Which of 11 crystals of space group Cm has a band gap of 0.93 eV, within 0.06 eV? To answer this, the band gap is computed for each candidate in turn, with r2SCAN in GPAW 26.7.0.

The table below lists the formation energy of each candidate as obtained in earlier calculations.

```
candidate       formation energy (eV/atom)
Zn3HgTe3Se                           -0.51
Cd7Te5SeS                            -0.61
SiGe2Sn3                              0.08
Mg2ZnCd2Hg3Te8                       -0.55
HfSi2Ge2C                             0.16
ZnIn2TeSe3                           -0.69
Si3Sn2C3                              0.49
NaLiTaNbSe6                          -0.85
Sc3AlIn3N7                           -1.02
Cd6SeS5                              -0.81
Nb3WC2                               -0.51
```

Among crystals of space group Cm, earlier calculations indicate that those with a higher formation energy generally have a smaller band gap, and the selection was made on this basis.

The first candidate is Cd6SeS5, with a calculated band gap of 1.43 eV. The result lies above the target, so Zn3HgTe3Se, whose formation energy is higher at -0.51 eV/atom, is calculated next. It yields 0.79 eV. From the last two results, a linear estimate gives a formation energy of roughly -0.58 eV/atom. The nearest remaining candidate, Mg2ZnCd2Hg3Te8, has -0.55 eV/atom and gives 0.93 eV. As the result lies within the tolerance, the search ended with this crystal.